**Which biaxial strain in the (0001) plane brings the strain normal to the plane of Ti3GeC2 (P6_3/mmc) to a set value?**

Which biaxial strain in the (0001) plane gives Ti3GeC2 (P6_3/mmc) a strain normal to the plane of 0.9 %, to within 0.1 %? Runs with PBEsol in the unnamed code settle the question. For this task, you pick your runs from -1.5, -0.75, +0.75 and +1.5 % and from nothing else.

You start at -0.75 % and obtain 0.4 %.

So far the result is too low. We know that a crystal that is stretched in a plane usually gets thinner across it. This tells us which side to search, and the next run uses -1.5 %, which gives 0.9 %. The run at -1.5 % gives 0.9 %, close enough to 0.9 %. You stop here after two runs.